For AlBO3 (R-3c), the density is to be brought to 3.65 g/cm³ within 0.02 g/cm³ by choosing the biaxial strain in the (0001) plane. Runs use PET-OMat-S in UPET. The choice is restricted to -3, -1.5, 0, +1.5 and +3 %.

First run at 0 %: the result is 3.50 g/cm³. The value so far is too low. Since stretching a crystal usually lowers its density, the next setting is -3 %, on the side this points to. It gives 3.65 g/cm³. The result is within the tolerance. The search is complete after two runs.